Which of 10 crystals of three elements has an effective hole mass of 0.42 mₑ, within 0.06 mₑ? We calculated the effective hole mass one candidate at a time with rVV10 in VASP. The table below lists the band gap of each candidate, as known from earlier calculations.

```
candidate         band gap (eV)
CdGe2Cl6 (P-3m1)          2.465
AlB2N3 (Fmm2)             2.962
Sc4GeTe7 (P-3m1)          0.516
PdSiS3 (C2/m)             1.013
MnZnCl4 (C2/m)            1.614
WMoO6 (P2_1/m)            1.346
ZnPbTe2 (P3m1)            0.336
YTlS2 (R-3m)              1.454
ZnPbSe2 (P6_3mc)          0.553
ZnPbTe2 (P6_3mc)          0.410
```

For crystals of three elements, earlier results show a larger effective hole mass mostly where the band gap is larger, so this trend guides the search. The first candidate is MnZnCl4, whose effective hole mass comes out as 1.57 mₑ. Too high, so a smaller band gap was needed next. ZnPbTe2 (P3m1), with a band gap of 0.336 eV, yields 0.38 mₑ. The result falls within the tolerance, so this is the crystal the search was looking for.